Among 12 crystals of space group R3m, one with a density of 6.02 g/cm³, to within 0.20 g/cm³, is sought. Each candidate is calculated in turn with PBEsol in VASP. The table lists the known mean atomic mass of every candidate.

\begin{tabular}{lr}
\hline
candidate & mean atomic mass (u) \\
\hline
BiSbSe3 & 113.53 \\
Al4As3P & 45.46 \\
AlBSbP & 47.63 \\
GeSnTe2 & 111.63 \\
Ga7P5N2 & 47.92 \\
AlBiSbAs & 108.16 \\
Mg3Cd2Te2Se3 & 78.98 \\
ZrHfGeN & 89.09 \\
ZrHf2NbO8 & 55.76 \\
In3B2Sb3As2 & 88.12 \\
ZnCd7Te4S4 & 93.18 \\
Re3WTe4S4 & 115.09 \\
\hline
\end{tabular}

The choice among crystals of space group R3m is guided by earlier results. Within crystals of space group R3m, a higher mean atomic mass mostly comes with a higher density.

1. The first candidate is Mg3Cd2Te2Se3, with a density of 4.44 g/cm³.
2. With the value too low, the next candidate is AlBiSbAs, with a higher mean atomic mass (108.16 u). It yields 7.24 g/cm³.
3. Linear estimation places the target at a mean atomic mass near 95.45 u. Among the candidates left, ZnCd7Te4S4 lies nearest, at 93.18 u, and its result is 5.42 g/cm³.

Over three runs, no crystal with the wanted mean atomic mass was found. The rule guiding the search, together with the results, puts this value between 93.18 u and 108.16 u. None of the untried candidates lies in that interval. ZnCd7Te4S4 came closest, at 5.42 g/cm³.